WSeS (Cm): adjusting the biaxial strain in the (001) plane to reach a given density

Our question concerns WSeS (Cm): what biaxial strain in the (001) plane brings its density to 8.870 g/cm³, give or take 0.030 g/cm³? To find out, we run PBE+D3(BJ) calculations in VASP 6.6.1. Keep in mind that runs are available only at -2, -1, 0, +1 and +2 %, so the answer has to be one of these values.

We begin with a run at 0 %, which gives 8.724 g/cm³. Since the value is too low and stretching a crystal usually lowers its density, there is no need to test settings on the other side. The next run, at -2 %, produces 8.986 g/cm³. The linear estimate based on the last two runs is about -1.1 %. Since -1 % is the nearest setting we have, we run there and find 8.853 g/cm³. Since the value now falls within the tolerance, no further runs are needed, and the search finishes after three runs.